Target: a strain normal to the plane of -0.890 % for InAlSb2 (Cm), within 0.070 %. Setting: biaxial strain in the (100) plane. Method: PET-OMat-S in UPET. Runs can be done only at -1, -0.5, +0.5 and +1 %, and at no other settings.

We start at -0.5 %, which gives 0.248 %.

The value so far is too high. Since a crystal that is stretched in a plane usually gets thinner across it, the next run uses +0.5 %, which gives -0.398 %.

Drawing a straight line through the last two results puts the target near +1.26 %. We run the nearest available setting, +1 %, and get -0.859 %.

That is within tolerance of the target, so the search stops here after three runs.